The task is to find, among 12 crystals of space group R3m, a crystal whose Debye temperature is 164 K within 8 K. Each candidate is calculated in turn with PBE, using VASP 6.6.1.

The following table lists the mean nearest-neighbour distance of the candidates, as found in earlier calculations.

```
candidate   mean nearest-neighbour distance (Å)
ZnCd3Te3Se                                 2.72
Cd2TeSe                                    2.73
TiGe2SnO6                                  1.96
CuSbSO                                     2.27
Zn4CdTeS4                                  2.41
NaScPBr                                    2.75
B4SbAsP2                                   2.02
AlIn4As3P2                                 2.57
CdPbTeSe                                   3.01
MgAlGaSe4                                  2.50
BaTiO3                                     2.06
LaScSb2O6                                  2.05
```

For crystals of space group R3m, earlier results indicate that the Debye temperature is mostly lower where the mean nearest-neighbour distance is larger. We let this steer the search.

1. The search opens with BaTiO3, which gives 374 K.
2. Too high, so a larger mean nearest-neighbour distance is wanted. We take AlIn4As3P2 (2.57 Å), which yields 274 K.
3. That is too high, so we turn to a crystal with a larger mean nearest-neighbour distance: Cd2TeSe, whose mean nearest-neighbour distance is 2.73 Å. It gives 166 K.

This crystal is therefore the one we wanted, found after three runs.